# Finding a crystal with a given density of states near the Fermi level among crystals of space group P-6

Question: which of 12 crystals of space group P-6 has a density of states near the Fermi level of 0.433 states/eV per atom, within 0.020 states/eV per atom? The density of states near the Fermi level is calculated for one candidate at a time with PBE in FLEUR. All structures had been relaxed with PBEsol prior to the calculations. Known in advance for all candidates: the mean atomic mass.

```
candidate	mean atomic mass (u)
ZrRuWN3	69.7
Ru6SiGe2	86.6
Ta2RuN3	84.2
TaWMoP3	92.3
Ti3Co3SiGe2	54.9
Pt6SiGe2	149.3
Ta2NbP3	91.3
TaNbMoP3	77.1
TaReMoP3	92.7
NaMgPt4	137.9
Ta2WN3	98.0
Pd6SiGe2	90.2
```

The choice of candidate relies on earlier results for crystals of space group P-6, in which a higher mean atomic mass mostly came with a lower density of states near the Fermi level.

1. First run on Ti3Co3SiGe2: 0.767 states/eV per atom.
2. The result is too high. The next candidate is Ta2WN3, with a higher mean atomic mass of 98.0 u. It gives 0.371 states/eV per atom.
3. Linear estimate from the last two results: mean atomic mass about 91.3 u. Closest remaining candidate Ta2NbP3 (91.3 u) gives 0.391 states/eV per atom.
4. A linear estimate through the last two points gives a mean atomic mass of about 77.2 u. Candidate TaNbMoP3 (77.1 u) is nearest and gives 0.424 states/eV per atom.

That matches the target within tolerance. The search ends with this crystal.